Calculations with LDA in GPAW with local orbitals were used to find the number of layers at which GeS (Pnma) has an electron affinity of 3.76 eV, within 0.01 eV. All structures were first relaxed with rVV10, a method other than the one used here. No setting other than 1, 2, 3 and 4 layers is accessible to the calculations.

We started at 2 layers and obtained 3.70 eV. The value was too low, but one run cannot show the direction. We therefore ran a second calculation at 1 layer and obtained 3.62 eV. The last change moved away from the target. We therefore turned to 3 layers, on the other side, and obtained 3.76 eV. This lies within the tolerance of the target value. No further runs are needed.

The following table summarizes every run in the sequence in which it was carried out.

| layers | electron affinity (eV) |
|---|---|
| 2 | 3.70 |
| 1 | 3.62 |
| 3 | 3.76 |